At which biaxial strain in the (0001) plane does the strain normal to the plane of GaInAs2 (R-3m) come to -2.105 %, within 0.200 %? Calculations with PBE+D4 in CP2K 2026.2 answer the question. The data set contains runs at -1.6, -0.8, +0.8 and +1.6 % only.

A first run at -0.8 % returns 1.087 %. So far the result is too high. Because a crystal that is stretched in a plane usually gets thinner across it, the next run uses +0.8 % and obtains -1.147 %. A linear estimate from the last two runs puts the target near +1.49 %. We run at +1.6 %, the closest setting available, and obtain -2.049 %. This lies within the tolerance, so the search stops.